Matching a desired mean nearest-neighbour distance across crystals of space group P3m1

We sought which of 13 crystals of space group P3m1 has a mean nearest-neighbour distance of 2.0040 Å, within 0.0400 Å, calculating the mean nearest-neighbour distance one candidate at a time with PBEsol in VASP 6.6.1.

The previously known mean atomic masses of the candidates are collected in the following table.

```
candidate    mean atomic mass (u)
Ni2PI                          69
SrMgCuSb2                      84
MgCdS2                         50
In3TlN4                        76
TiSi5C6                        22
ZnSiN2                         30
Li6Tl5Cd                       98
MgMnCdO3                       40
Ga3In3Sb2N4                    71
CdGeAsN                        68
BeHgS2                         68
Ti3SiO8                        25
Co3SiGe                        56
```

Among crystals of space group P3m1, a higher mean atomic mass has mostly gone with a larger mean nearest-neighbour distance in earlier results, and the choice of candidates is guided by this.

For the first candidate, Ni2PI, the calculation gives 2.2328 Å. As the result is too high, Co3SiGe was taken next because of its lower mean atomic mass, 56 u, and it gives 2.2799 Å. Contrary to the rule of thumb, the result for Co3SiGe moved away from the target, which shows that the mean atomic mass alone does not determine the outcome. With the result above the target, we turned to MgMnCdO3, whose mean atomic mass of 40 u is lower, and found 2.0282 Å. This crystal is therefore the one that was looked for, and the search ends after three runs.